### Crystals that contain tellurium screened for maximum zone-centre phonon frequency without LO shift

I used r2SCAN+rVV10 in the unnamed code to find which of 16 crystals that contain tellurium reaches a maximum zone-centre phonon frequency without LO shift of 179 cm⁻¹. The tolerance was 9 cm⁻¹, and each run covered one candidate.

The mean nearest-neighbour distance of every candidate is already known from earlier calculations. I have listed them below.

| candidate | mean nearest-neighbour distance (Å) |
|---|---|
| Hg2TeSe (R3m) | 2.7009 |
| Bi5AsTe3Se3 (P3m1) | 2.9786 |
| MoTe2 (P6_3/mmc) | 2.7207 |
| In2Ge2Te5 (P-3m1) | 2.8754 |
| InTe (P-6m2) | 2.8125 |
| Cd2TeSe (R3m) | 2.6877 |
| Ga3InTeSe3 (P3m1) | 2.5267 |
| ReTeS (R3m) | 2.4938 |
| W3Te5Se (Cm) | 2.6393 |
| Ba2Bi2Te5 (P-3m1) | 3.2440 |
| PtMoTe4 (P-6m2) | 2.7186 |
| Hf3Te5Se (R3) | 2.7849 |
| Ti2Te2C (I4/mmm) | 2.3772 |
| GeBi4Te7 (P-3m1) | 3.0583 |
| ZnPbTe2 (P6_3mc) | 2.7518 |
| WTe2 (P6_3/mmc) | 2.7226 |

Earlier results for crystals that contain tellurium show that those with a larger mean nearest-neighbour distance mostly have a lower maximum zone-centre phonon frequency without LO shift. I used that to choose among the candidates.

GeBi4Te7 came first. Its maximum zone-centre phonon frequency without LO shift is 152 cm⁻¹. Too low, so I picked Bi5AsTe3Se3, whose mean nearest-neighbour distance is smaller at 2.9786 Å. Its result is 186 cm⁻¹. This is the one. The search among the crystals stops here.